SIESTA calculations with PBE guide the search. The target is a volume per atom of 12.542 Å³ for Zr3MoC4 (C2/m), within 0.020 Å³. We vary the strain along [001] under uniaxial stress. We restrict the search to the settings we can compute, which are 0, +1.5, +3 and +4.5 %.

We begin with 0 %. This gives 12.287 Å³.
Our current result is too low. Because stretching a crystal usually gives it more volume, we choose +1.5 % next. That run gives 12.390 Å³.
The change helps, but too little. The next run goes further, to +4.5 %, and yields 12.604 Å³.
The last two runs give a linear estimate of about +3.6 %. We choose +3 %, the closest setting, and find 12.496 Å³.
We find no suitable setting. The target of 12.542 Å³ falls between the results for the neighbouring settings +3 % and +4.5 %. Both lie outside the tolerance. Of the two, +3 % comes closest with 12.496 Å³. Interpolating in a straight line, we estimate the target at about +3.6 %.